Calculations with PET-OMat-S in UPET 0.3.1 determine the biaxial strain in the (001) plane at which the strain normal to the plane of CrWMo6N8 (Pm) comes to −0.557 %, within 0.100 %. The choice of setting is restricted to -2, -1, +1 and +2 %.

A first run at −1 % yields 0.576 %. The current value is too high. It is known that a crystal that is stretched in a plane usually gets thinner across it, so the search moves to +2 % and obtains −1.089 %.

The last two runs, joined by a straight line, reach the target at about +1.0 %. The run at +1 %, the nearest setting, yields −0.551 %. The target −0.557 % is met within the tolerance, which ends the search after three runs.